Selecting from crystals of three elements a crystal with a required transverse speed of sound

The target is a transverse speed of sound of 4.77 km/s, within 0.10 km/s, among 13 crystals of three elements. Calculations with GFN1-xTB in tblite 0.8.0 were done for one candidate at a time. Earlier calculations give the volume per atom for every candidate, as shown in the following table.

| candidate | volume per atom (Å³) |
|---|---|
| SiGe8Sn (Cm) | 24.72 |
| Ga3InAs4 (P3m1) | 24.36 |
| Ga2InAs3 (I-4m2) | 24.54 |
| Si5Ge6Sn (Pm) | 23.79 |
| Si7SnC8 (F-43m) | 11.47 |
| In7As2P5 (C2) | 26.96 |
| Ti3CN2 (Cmcm) | 9.43 |
| Si2GeSn5 (Cm) | 29.12 |
| Si4PbC5 (R3m) | 12.32 |
| Al5InP6 (C222) | 22.29 |
| Si2Ge3C (P3m1) | 19.91 |
| Si7GeSn4 (Cm) | 25.29 |
| Al4SbP3 (Amm2) | 22.07 |

Earlier results for crystals of three elements show that those with a larger volume per atom mostly have a lower transverse speed of sound, and this was used to guide the choice of candidates.

For the first candidate, Ga2InAs3, the transverse speed of sound is 2.07 km/s.

The result falls short of the target, so Si7SnC8 was chosen for its smaller volume per atom (11.47 Å³). It gives 5.84 km/s.

The value is above the target, so the next candidate has a larger volume per atom. This is Si2Ge3C (19.91 Å³), which gives 2.55 km/s.

The last two results give a linear estimate of about 14.21 Å³ for the volume per atom. Among those left, Si4PbC5 comes nearest at 12.32 Å³, and its result is 4.71 km/s.

As this falls within the tolerance, this crystal is the one sought, and no further crystals were examined.